**Adjusting strain along [110] under uniaxial stress to reach a set product of resistivity and mean free path for Ti2N (rutile)**

Objective: a product of resistivity and mean free path of 13.122 ×10⁻¹⁶ Ω m² ± 0.020 ×10⁻¹⁶ Ω m² for Ti2N (rutile), reached by adjusting the strain along [110] under uniaxial stress. Method: r2SCAN, run in the unnamed plane-wave code. No settings other than 0, +0.8, +1.6 and +2.4 % can be run.

The initial calculation is made at 0 % and returns 12.738 ×10⁻¹⁶ Ω m². With +1.6 %, the next run gives 13.131 ×10⁻¹⁶ Ω m². This follows from the first run, which used the outermost setting and returned a value that was too low, so only one side of the range was left to search. The search ends here, since the result is close enough to the target. Total: two runs.